Calculations in the unnamed code with r2SCAN give the Young's modulus of one candidate at a time. The search covers 10 crystals of space group I-4m2 that contain germanium. The target is 121.01 GPa, within 5.00 GPa. Earlier calculations give the formation energy of each candidate. The table lists them.

```
candidate   formation energy (eV/atom)
LuNbSiGeO8                     -2.8473
LuNbGe2O8                      -2.5271
LaNbSiGeO8                     -2.7300
Th2SiGeO8                      -3.3194
ZrGeO4                         -2.6344
CaCoNiGe2                      -0.4933
PdPtGe                         -0.4605
Si2Ge3Sn                        0.0625
Si4Ge5Sn                        0.0520
PdSiGe                          0.1104
```

Among crystals of space group I-4m2 that contain germanium, a higher formation energy mostly goes with a lower Young's modulus. Earlier results show this. We use it to pick the next candidate.

For Si4Ge5Sn, the first candidate, the calculation gives 135.72 GPa.

Above target, so the search turns to a higher formation energy. PdSiGe has 0.1104 eV/atom and gives 20.02 GPa.

This falls short. A lower formation energy should help, so Si2Ge3Sn is tried. Its formation energy is 0.0625 eV/atom, its result 125.75 GPa.

Close enough. This is the crystal with a result near 121.01 GPa, and no more candidates are needed.